## Selection from crystals of four elements by minimum direct gap

The task is to find, among 9 crystals of four elements, a crystal with a minimum direct gap of 2.53 eV, within 0.09 eV. Candidates are calculated one at a time with GLLB-SC in GPAW. Prior to these calculations, the structures were relaxed with r2SCAN.

The candidates and their known mean atomic mass are as follows.

\begin{tabular}{lr}
\hline
candidate & mean atomic mass (u) \\
\hline
Ge4SnTe4Se (Cm) & 99.86 \\
Si4GePbN8 (Pm) & 36.02 \\
ScInCu2O4 (C2/m) & 43.86 \\
MgZnCd2Te4 (Pm) & 103.11 \\
Cd4TeSeS2 (Amm2) & 90.04 \\
Cd4Bi6ICl (C2) & 155.49 \\
Ba3Si6N2O12 (P-3) & 34.80 \\
AlInAsP (P3m1) & 61.92 \\
ZnCdTeSe (R3m) & 96.09 \\
\hline
\end{tabular}

Earlier results for crystals of four elements show that a higher mean atomic mass mostly comes with a smaller minimum direct gap. This trend guides the choice of candidates. The calculation for Cd4Bi6ICl, chosen first, gives a minimum direct gap of 0.80 eV. With the result too low, the search turns to a lower mean atomic mass. Ge4SnTe4Se, with 99.86 u, gives 0.82 eV. The value lies below the target, so AlInAsP, whose mean atomic mass is lower at 61.92 u, is calculated next. It gives 2.20 eV. The linear estimate from the last two results is a mean atomic mass of about 52.85 u. ScInCu2O4, with 43.86 u, is the nearest remaining candidate. Its result is 2.83 eV. The search ends without a match. From the results so far and the rule that guided the search, the wanted crystal should have a mean atomic mass between 43.86 u and 61.92 u, but none of the untried candidates lies in that interval. The closest result was that of ScInCu2O4, at 2.83 eV.